For MoS2 (P6_3/mmc), which strain along [1-100] under uniaxial stress gives a mean nearest-neighbour distance of 2.383 Å, within 0.001 Å? I find out by running r2SCAN+D3(BJ) calculations in VASP. I can only run the calculations at -3, -2, -1 and 0 %, so the answer must be picked from these settings.

At 0 %, the first result is 2.400 Å.

The current result is too high. I use the fact that stretching a crystal usually moves its atoms apart to choose the side, and run -2 %. The result is 2.383 Å. At -2 % I get 2.383 Å, which meets the target of 2.383 Å. The search took two runs.